Aim: find the biaxial strain in the (0001) plane at which Si3N4 (P31c) has a minimum direct gap of 4.815 eV (tolerance 0.020 eV). Method: PBE, run in VASP. Only -1, -0.5, 0, +0.5 and +1 % can be run, and nothing else is available.

At 0 % the result is 4.719 eV. That is below the target. With only one point the direction is unclear, so a second run at +1 %, giving 4.521 eV.

Drawing a straight line through the last two points puts the target near -0.48 %. The closest setting on offer is -0.5 %. Result: 4.815 eV. This is close enough to 4.815 eV, so the search ends here, after three runs.